Question: what biaxial strain in the (0001) plane gives Cu2Pt (P-3m1) a Fermi velocity of 8.31 ×10⁵ m/s, within 0.01 ×10⁵ m/s? Runs at several settings with SCAN in GPAW 26.7.0 answer it. All structures used here come from an earlier relaxation with PBE. Possible runs are restricted to the settings 0, +0.5, +1 and +1.5 %.

A first calculation at 0 % gives 8.52 ×10⁵ m/s. First run: extreme setting, value too high. Only the settings on one side remain, so +1 % comes next. Result: 8.39 ×10⁵ m/s. From the last two results, a straight line meets the target at roughly +1.62 %. The run at +1.5 %, the closest available, gives 8.31 ×10⁵ m/s. That is close enough to the target 8.31 ×10⁵ m/s, and the search ends after three runs.

All runs from this search are collected below in the order they were carried out.

| strain (%) | mean Fermi velocity (×10⁵ m/s) |
|---|---|
| 0 | 8.52 |
| 1 | 8.39 |
| 1.5 | 8.31 |